Biaxial strain in the (001) plane as a handle on the minimum optical phonon frequency of ScH2 (fluorite)

For ScH2 (fluorite), we want the biaxial strain in the (001) plane that gives a minimum optical phonon frequency of 1029.31 cm⁻¹ within 2.00 cm⁻¹. Calculations with PET-OMAD-S in UPET settle this. Only the settings 0, +1, +2 and +3 % are available for runs.

Our first run is at 0 %. It yields 1042.58 cm⁻¹. Since the first run already used a setting at the edge of the range and gave too high a value, only one direction is left. The run with +2 % gives 1011.13 cm⁻¹. From the last two runs, a linear estimate places the target at about +0.8 %. At +1 %, the nearest available setting, we obtain 1028.44 cm⁻¹. This meets the target of 1029.31 cm⁻¹ within the tolerance, so no further runs are needed. In total the search took three runs.